Finding the pressure at which Na2O (antifluorite) reaches a target minimum direct gap

The goal is a minimum direct gap of 2.828 eV for Na2O (antifluorite), within 0.040 eV, by adjusting the pressure. The runs below were done with WC in FLEUR MaX-R8.1. All structures used here come from an earlier relaxation with PBEsol. Only the following settings can be run: 0, 5, 10 and 15 GPa.

Starting at 0 GPa, the calculation gives 1.971 eV. At an end of the range, the first value was too low. There is nothing further out to try, so the search steps inward to 10 GPa, where the value is 2.581 eV. A linear estimate based on the last two runs suggests 14.0 GPa. The closest setting is 15 GPa, and the calculation there gives 2.813 eV. This result is close enough to 2.828 eV, and the search ends after three runs.